# What biaxial strain in the (001) plane gives GeO2 (rutile) the volume per atom we are after

We set out to find which biaxial strain in the (001) plane gives GeO2 (rutile) a volume per atom of 9.227 Å³, within 0.040 Å³, by calculating with PET-OMAD-S in UPET. The choice is limited, as the calculations can be carried out only at -3, -1.5, 0, +1.5 and +3 %.

The opening run is made at 0 % and returns 9.419 Å³. At this point the value is too high. It is well established that stretching a crystal usually gives it more volume, so -1.5 % is the sensible next step. It gives 9.226 Å³. Close enough to the target of 9.227 Å³, that result ends the search. If we interpolate between the runs, the setting for exactly 9.227 Å³ is about -1.49 %.